MACE-MPA-0 calculations in MACE, one candidate at a time, seek a defect formation energy of 3.62 eV (within 0.02 eV) among 8 aluminium vacancies in crystals that contain phosphorus.

The outward shift of the neighbours of each candidate is known from earlier calculations:

```json
[
  {"candidate": "Al8AsP7", "crystal structure": "R3m", "defect": "Al vacancy (site 4 of 8), cell of 47 atoms", "mean outward shift of neighbours (Å)": -0.150},
  {"candidate": "Al3As2P", "crystal structure": "Imm2", "defect": "Al vacancy (next to 3 As and 1 P), cell of 29 atoms", "mean outward shift of neighbours (Å)": -0.289},
  {"candidate": "Al3GaSbAs2P", "crystal structure": "Pm", "defect": "Al vacancy (next to 3 As and 1 Sb), cell of 31 atoms", "mean outward shift of neighbours (Å)": -0.319},
  {"candidate": "Al6As5P", "crystal structure": "P3m1", "defect": "Al vacancy (site 1 of 6), cell of 35 atoms", "mean outward shift of neighbours (Å)": -0.272},
  {"candidate": "Al2AsP", "crystal structure": "R3m", "defect": "Al vacancy (next to 1 As and 3 P), cell of 51 atoms", "mean outward shift of neighbours (Å)": -0.136},
  {"candidate": "Al4PN3", "crystal structure": "P3m1", "defect": "Al vacancy (site 4 of 4), cell of 31 atoms", "mean outward shift of neighbours (Å)": 0.231},
  {"candidate": "Al4Ga4AsP7", "crystal structure": "P3m1", "defect": "Al vacancy (site 2 of 4), cell of 47 atoms", "mean outward shift of neighbours (Å)": -0.115},
  {"candidate": "Al2In3P5", "crystal structure": "Imm2", "defect": "Al vacancy, cell of 29 atoms", "mean outward shift of neighbours (Å)": -0.114}
]
```

In earlier results for aluminium vacancies in crystals that contain phosphorus, the defect formation energy is mostly higher where the outward shift of the neighbours is larger. Candidates are chosen accordingly. The Al vacancy in Al4PN3 comes first and gives 3.73 eV. Too high. Next is the Al vacancy in Al2In3P5, whose outward shift of the neighbours is smaller at -0.114 Å, giving 3.79 eV. The Al vacancy in Al2In3P5 moved the result away from the target, so the outward shift of the neighbours is not the only factor. The search continues. Since the value is too high, the search moves to a smaller outward shift of the neighbours: the Al vacancy in Al8AsP7 (-0.150 Å), giving 3.99 eV. The result for the Al vacancy in Al8AsP7 moved away from the target, against the rule of thumb, so outward shift of the neighbours is not all that counts. The search goes on. Since the value is too high, the search moves to a smaller outward shift of the neighbours: the Al vacancy in Al6As5P (-0.272 Å), giving 3.63 eV. This crystal meets the target 3.62 eV within the tolerance and ends the search after four runs.